For SnO2 (Pbcn), the minimum direct gap depends on the biaxial strain in the (010) plane. Runs with r2SCAN in VASP find the biaxial strain in the (010) plane that gives 1.84 eV, within 0.03 eV. The structures used here come from a relaxation with PBEsol. That step came first. Only the settings -2, -1, 0, +1 and +2 % can be computed.

The first run, at 0 %, gives 1.99 eV.
The value so far is too high. A second run follows at +1 %, to see which way to go. Result: 1.85 eV.
This lies within the tolerance. The search is complete after two runs.